**Single layers screened for a given effective hole mass**

This search went through 10 single layers to find one with an effective hole mass of 0.21 mₑ, within 0.03 mₑ, with the effective hole mass obtained for each candidate in turn from LDA calculations in FLEUR. The geometries came from an earlier relaxation with PBE+D3(BJ). The minimum direct gap of each candidate was already known from earlier calculations and is listed below.

| candidate | minimum direct gap (eV) |
|---|---|
| CdCl2 | 3.677 |
| MoS2 | 1.783 |
| HfS2 | 1.878 |
| MoSeS | 1.676 |
| SnS2 | 1.661 |
| ZrNCl | 2.074 |
| MoSe2 | 1.557 |
| WSeS | 1.799 |
| HfSeS | 1.455 |
| CdI2 | 2.496 |

Earlier results for single layers showed that those with a larger minimum direct gap mostly had a larger effective hole mass, and this guided the choice of candidates. The first candidate was SnS2, whose effective hole mass came out at 0.44 mₑ. With the result too high, we chose MoSe2, whose minimum direct gap of 1.557 eV was smaller. Its calculation gave 0.66 mₑ. With MoSe2, the result moved away from the target although the rule of thumb suggested otherwise, so the minimum direct gap was not the only factor at work. The search continued. Since the value was too high, the next candidate had a smaller minimum direct gap. This was HfSeS, with a minimum direct gap of 1.455 eV, and it gave 0.19 mₑ. This was the crystal we had been looking for, and the search ended there.